Looking through crystals that contain potassium for a given band gap

We look among 12 crystals that contain potassium for one with a band gap of 2.670 eV, within 0.100 eV. The band gap is calculated with LDA in SIESTA 5.4.2, one candidate after another. The crystal structures used here had been relaxed beforehand with PBE.

Before the search begins, the mean atomic mass is known for all candidates. The values are listed below.

| candidate | structure | mean atomic mass (u) |
|---|---|---|
| KAlSiO4 | P6_3 | 22.59 |
| KW3O9 | P6mm | 56.51 |
| K4BeAsP | R3m | 38.76 |
| KScTi2O6 | Amm2 | 27.58 |
| K6TaNbO16 | C2 | 31.85 |
| K3TaNb2O9 | P4mm | 41.87 |
| K2Au2GeSe4 | Fddd | 95.63 |
| KAl2MoF6 | Fm-3m | 30.30 |
| KNbO3 | cubic perovskite | 36.00 |
| K2TaNbO6 | P4mm | 44.80 |
| KScZr2O6 | P4/mmm | 36.25 |
| KMnP | P4/nmm | 41.67 |

For crystals that contain potassium, earlier results indicate that the band gap is mostly smaller where the mean atomic mass is higher. The choice of candidates follows this trend.

Starting with K3TaNb2O9, we obtain a band gap of 1.340 eV. The result lies below the target, and we therefore turn to a crystal with a lower mean atomic mass: KAlSiO4, whose mean atomic mass is 22.59 u. It gives 4.309 eV. The linear estimate from the last two results is a mean atomic mass of about 33.23 u. Among the remaining crystals, K6TaNbO16, with 31.85 u, is nearest, and its value is 2.697 eV. With this value inside the tolerance, the search is complete after three runs, and this crystal is the one sought.